Matching a wanted lattice parameter a among crystals of space group P-6 that contain phosphorus

Which of 8 crystals of space group P-6 that contain phosphorus has a lattice parameter a of 6.12 Å, within 0.02 Å? To find out, the lattice parameter a is calculated with PBE in the unnamed code, one candidate at a time.

The mean atomic mass of every candidate is already known and listed below.

```
candidate    mean atomic mass (u)
Mn3Ni3GeP2                   52.8
GaNi6SnP                     63.5
Mn3Ni3AsP2                   53.1
Mn3Co3SbAsP                  63.3
Mn3Ni3BiP2                   68.0
Mn3Pt3SbP2                  103.8
Mn3Ni3SbP2                   58.3
Mn3Cu3SbP2                   59.9
```

A pattern from earlier results for crystals of space group P-6 that contain phosphorus helps here: those whose mean atomic mass is higher mostly have a lattice parameter a that is larger.

We begin with Mn3Pt3SbP2. Its lattice parameter a comes out as 6.58 Å. The result lies above the target. We move to a crystal with a lower mean atomic mass, GaNi6SnP (63.5 u), and get 6.38 Å. The value is above the target, so the next choice is Mn3Ni3GeP2, with a lower mean atomic mass of 52.8 u, and it gives 5.98 Å. A straight line through the last two results puts the target at a mean atomic mass of about 56.5 u. Of the crystals left, Mn3Ni3SbP2 comes nearest, at 58.3 u, and gives 6.12 Å. The value lies within the tolerance, which makes this crystal the answer to the search.